An ionisation energy of 5.217 eV, within 0.100 eV, was sought among 10 films that contain germanium by calculating one candidate at a time with PBE in Quantum ESPRESSO.

Values of the band gap, obtained in earlier calculations, are available for all candidates and are listed below.

| candidate | crystal structure | film | band gap (eV) |
|---|---|---|---|
| Si2GeC(11-20) | P3m1 | 8.7 Å | 0.000 |
| GeSn(110) | zinc blende | 8.8 Å, H-capped | 0.558 |
| Ge3N4(0001) | – | 8 Å, N at the surface | 0.719 |
| Ge5S2O8(001) | – | 9 Å, S at the surface | 1.478 |
| SrMoGeO6(11-20) | P312 | 7.7 Å | 1.466 |
| Si4Ge(001) | C2/m | 8.3 Å, H-capped | 1.512 |
| Ge4F(0001) | – | 13 Å, H-capped, F at the surface | 0.000 |
| GeO2(001) | P4_32_12 | 7.3 Å | 1.961 |
| CsGeCl3(11-20) | R3m | 7.7 Å | 3.236 |
| CsRbGeF6(110) | F-43m | 9.5 Å | 5.836 |

Earlier results for films that contain germanium show that those with a larger band gap mostly have a higher ionisation energy. This relation was used to guide the choice of candidates.

The calculation for GeSn(110), taken first, gave 4.546 eV. This result is too low, so a candidate with a larger band gap was taken next: SrMoGeO6(11-20), with a band gap of 1.466 eV. It gave 7.158 eV. According to a linear estimate, a band gap of about 0.791 eV is required. The nearest candidate left is Ge3N4(0001), at 0.719 eV, which gave 5.933 eV. A band gap between 0.558 eV and 0.719 eV was indicated for the wanted crystal by the results obtained so far and by the rule that guided the search. No remaining candidate has a band gap within that range, and the search was concluded with no crystal found after three runs. The closest value among the crystals examined was 4.546 eV, for GeSn(110).